I searched 8 crystals that contain strontium for a volume per atom of 38.833 Å³, allowing 1.000 Å³. The calculations were made with PBE+D3 in VASP, one candidate after another.

Below is the mean atomic mass of every candidate, which did not need to be calculated:

\begin{tabular}{lr}
\hline
candidate & mean atomic mass (u) \\
\hline
SrLa2Cu2O6 (I4/mmm) & 53.50 \\
Sr2CdP2 (Ibam) & 69.92 \\
Sr2HgP2 (Ibam) & 87.56 \\
SrLaGaO4 (I4mm) & 51.46 \\
SrBiS2F (P4/nmm) & 75.94 \\
Sr3Hg (Fm-3m) & 115.86 \\
Sr3Ca (Cu3Au type) & 75.73 \\
SrS (rock salt) & 59.84 \\
\hline
\end{tabular}

In earlier results for crystals that contain strontium, the mean atomic masses and volumes per atom mostly rise together, a higher mean atomic mass going with a larger volume per atom. I used this when choosing among the candidates.

The first candidate was SrBiS2F, for which the volume per atom came out as 22.879 Å³. As the value was too low, I moved to Sr3Hg, whose mean atomic mass of 115.86 u is higher. It gave 38.976 Å³. This is the crystal I was looking for, so the search ends here.